It is to be determined which of 9 crystals of space group R3m reaches a maximum zone-centre phonon frequency without LO shift of 568.14 cm⁻¹, with a tolerance of 20.00 cm⁻¹. The calculations are run one candidate at a time in SevenNet, with SevenNet-l3i5. The table below gives the known mean atomic mass of every candidate.

```
candidate	mean atomic mass (u)
Ge4Sn5C	89.61
Lu2YAlN4	65.23
In7As3P4	82.31
Ga7Sb2As5	79.01
AlNiRhIr	95.20
Zn2Cd2Te3Se	102.17
MgHgSe2	95.71
MgAlInO4	32.87
MgZnTe2	86.22
```

The candidates were chosen with the help of a trend seen in earlier results for crystals of space group R3m: where the mean atomic mass is higher, the maximum zone-centre phonon frequency without LO shift is mostly lower. MgAlInO4 is calculated first, and its maximum zone-centre phonon frequency without LO shift comes out as 670.48 cm⁻¹. Too high a value is found, so the search moves to a higher mean atomic mass. For Lu2YAlN4, with 65.23 u, 635.74 cm⁻¹ is obtained. Since the value is too high, a higher mean atomic mass is looked for. Ga7Sb2As5 (79.01 u) is chosen and gives 232.00 cm⁻¹. Search outcome: no match. According to the guiding rule and the values computed so far, the wanted crystal should have a mean atomic mass in the range 65.23 u to 79.01 u. No candidate left untested falls within this range. The closest value, 635.74 cm⁻¹, was given by Lu2YAlN4.